At which pressure does the lattice parameter a of HfNb4N5 (I4/mmm) reach 3.1254 Å, give or take 0.0020 Å? Calculations with PBE in Quantum ESPRESSO can answer that. Runs are possible at 0, 3, 6 and 12 GPa, and at no other settings.

At 3 GPa, the first calculation comes out at 3.1146 Å. The value so far is too low. Since pressure usually shortens the lattice parameters, the next setting to try is 0 GPa, which gives 3.1240 Å. This is close enough to the target of 3.1254 Å, and the search stops.